CoNi2Pd (Pmm2): finding the right biaxial strain in the (010) plane for a target Fermi velocity

Looking for the biaxial strain in the (010) plane that puts the Fermi velocity of CoNi2Pd (Pmm2) at 2.141 ×10⁵ m/s to within 0.010 ×10⁵ m/s, using PBEsol calculations in VASP 6.6.1. The available settings are limited to -2.4, -1.2, 0, +1.2 and +2.4 %, and the answer must be sought among these.

First run at -2.4 %: 2.287 ×10⁵ m/s. Since the first run already used an extreme setting and its value was too high, the search can only move one way. -1.2 % is next and gives 2.210 ×10⁵ m/s. Going by a linear estimate, about -0.1 %. The nearest setting is 0 %, giving 2.135 ×10⁵ m/s. This falls within the tolerance of the target, and the search ends after three runs.